Task: among 9 crystals of two elements, find one with a bulk modulus of 207.90 GPa, within 6.00 GPa. Method: SevenNet-0. Program: SevenNet. One candidate per run.

Known values of mean nearest-neighbour distance from earlier calculations are given in the table for each candidate.

```
candidate             mean nearest-neighbour distance (Å)
MgAg (P3m1)                                        2.9114
Al8Co3 (C2/m)                                      2.5488
ReW7 (C2/m)                                        2.7341
PbS (rock salt)                                    3.0052
NbC (zinc blende)                                  2.1055
ZrGe (rock salt)                                   2.7536
Hf6C5 (C2/m)                                       2.2404
Si9Sn (I-4)                                        2.3834
Mg2Sb (antifluorite)                               2.9799
```

The choice uses a trend seen before in crystals of two elements. Crystals of this kind with a larger mean nearest-neighbour distance mostly have a lower bulk modulus. First candidate: MgAg. Its bulk modulus comes out at 55.65 GPa. The last result is too low, so the search moves to a smaller mean nearest-neighbour distance. Si9Sn (2.3834 Å) gives 79.03 GPa. The result is too low. Next is a crystal with a smaller mean nearest-neighbour distance: NbC, with 2.1055 Å. It gives 207.59 GPa. This crystal is the one sought. The search ends.